# Finding a suitable effective hole mass among crystals that contain mercury

Which of 13 crystals that contain mercury has an effective hole mass of 0.13 mₑ, within 0.02 mₑ? The effective hole mass was calculated for one candidate at a time with r2SCAN in VASP. All calculations start from structures relaxed with PBE.

The band gap of each candidate is known from earlier calculations and is listed in the table below.

```
candidate,structure,band gap (eV)
Cd3HgSe2S2,Pm,0.717
Cd3HgSeS3,Pm,0.839
Cd5HgTe6,P3m1,0.595
Cd3Hg2SeS4,R3m,0.352
Zn2CdHgSe4,P-42m,0.691
Be2HgS3,P6_3mc,1.367
Hg3WPb3Sb2O14,P321,2.079
Cu6Hg3As4S12,R3,0.448
Cd3HgSe3S,Pm,0.560
Cd2Hg2SeS3,Amm2,0.309
Zn4HgTeSe4,Imm2,0.802
Zn4HgS5,R3m,1.246
Cd2Hg2SeS3,Pmm2,0.302
```

For crystals that contain mercury, earlier results indicate that the effective hole mass is mostly larger where the band gap is larger. The choice of candidates follows this tendency.

Starting with Cd3HgSe2S2, the result is 0.23 mₑ.

The next candidate is Cd5HgTe6, selected for its smaller band gap of 0.595 eV, since the previous value was too high. Its result is 0.17 mₑ.

The last two results define a straight line. It reaches the target at a band gap of about 0.514 eV. Among those left, Cd3HgSe3S is closest, at 0.560 eV, and gives 0.18 mₑ.

With Cd3HgSe3S, the result departed from the target despite the rule of thumb. Other factors besides the band gap evidently play a part, and the search goes on. To lower the result, a candidate with a smaller band gap is needed. Cd3Hg2SeS4, at 0.352 eV, gives 0.16 mₑ.

As the result exceeds the target, the search moves to a smaller band gap. The next candidate, Cd2Hg2SeS3 (Amm2) (0.309 eV), yields 0.13 mₑ.

The result falls within the tolerance, so this crystal is the one that was looked for, and the search ends after five runs.